Among 9 crystals that contain aluminium, find one with an effective electron mass of 0.222 mₑ to within 0.020 mₑ. Each candidate needs its own PBE+D3(BJ) calculation in CP2K. We start from known values. Earlier calculations give the minimum direct gap listed here for each candidate.

| candidate | structure | minimum direct gap (eV) |
|---|---|---|
| InAlSb2 | P-4m2 | 0.51 |
| SrAl2B2Se7 | R32 | 1.85 |
| Al3In2As4P | Cm | 1.00 |
| Al4As3P | P-43m | 1.49 |
| Al2SbAs | R3m | 0.49 |
| MgAl2S4 | R-3m | 2.13 |
| AlGaCu2O4 | P-3m1 | 2.02 |
| AlAsO4 | P3_221 | 3.90 |
| Al4SbP3 | P-43m | 0.52 |

We use a rule from earlier results for crystals that contain aluminium. A larger minimum direct gap usually comes with a larger effective electron mass. This guides the choice. Start with SrAl2B2Se7. The calculated effective electron mass is 0.749 mₑ. The result is above the target. We move to Al2SbAs, with a smaller minimum direct gap of 0.49 eV. Its result is 0.107 mₑ. The last two results, joined by a straight line, point to a minimum direct gap of roughly 0.73 eV. Next: Al4SbP3 (0.52 eV), result 0.233 mₑ. That matches 0.222 mₑ. The search ends after three runs.